Among 13 crystals that contain manganese, one with a net spin moment per atom of 2.013 μB to within 0.070 μB is sought. Each candidate in turn is calculated with r2SCAN in VASP 6.6.1. The crystal structures had been relaxed beforehand with PBEsol.

Earlier calculations give the density of states near the Fermi level of each candidate, as listed below.

| candidate | DOS within 0.2 eV of the Fermi level (states/eV per atom) |
|---|---|
| Ta2MnFe (P4/mmm) | 0.58 |
| Mn2Ni4AuPd (Pmmm) | 0.52 |
| Mn2PCl (R-3m) | 0.57 |
| MnFeNi (Pmmm) | 0.99 |
| MnAl2Pt4Ir (R-3m) | 0.53 |
| Ca2HfMnBi4 (P-4m2) | 0.38 |
| Mn4N (Pm-3m) | 0.81 |
| Ba2Mn3As2O2 (I-4m2) | 0.25 |
| MnAu4 (I4/m) | 0.28 |
| MnFeCo2Ni (Fmm2) | 0.89 |
| Mn2PdSe2S (P3m1) | 0.23 |
| Mn2FePt (Pmmm) | 0.88 |
| VMnS2O2 (Pm) | 0.36 |

Since earlier results for crystals that contain manganese mostly pair a higher density of states near the Fermi level with a larger net spin moment per atom, the candidates are chosen accordingly.

First, Ca2HfMnBi4 is calculated. Its net spin moment per atom comes out as 0.361 μB. The value falls short of the target, so the search moves to a higher density of states near the Fermi level, taking MnFeNi (0.99 states/eV per atom). Its result is 2.018 μB. The result agrees with 2.013 μB within the tolerance, which identifies this crystal as the one sought.